**Searching among single layers that contain sulfur for a prescribed effective electron mass**

We search 8 single layers that contain sulfur for one with an effective electron mass of 0.38 mₑ to within 0.02 mₑ, computing each candidate in turn with PBEsol in Quantum ESPRESSO. The table lists the minimum direct gap for every candidate, taken from previous calculations.

| candidate | minimum direct gap (eV) |
|---|---|
| Na2SnH6S6 | 2.697 |
| ZrSn2Se3S3 | 0.884 |
| Ba3SO6 | 3.081 |
| Pb3SO6 | 2.787 |
| Sc2Pb2S5 | 1.377 |
| HfSn2Se3S3 | 0.925 |
| Sn4SeS7 | 1.367 |
| HgBiSe2S | 0.840 |

Among single layers that contain sulfur, previous calculations indicate that those with a larger minimum direct gap tend to have a larger effective electron mass. The search uses this trend.

Starting with Na2SnH6S6, we obtain an effective electron mass of 1.00 mₑ. The value is too high. Next comes HgBiSe2S, with a smaller minimum direct gap of 0.840 eV, giving 0.38 mₑ. This is the crystal sought, and the search ends after two runs.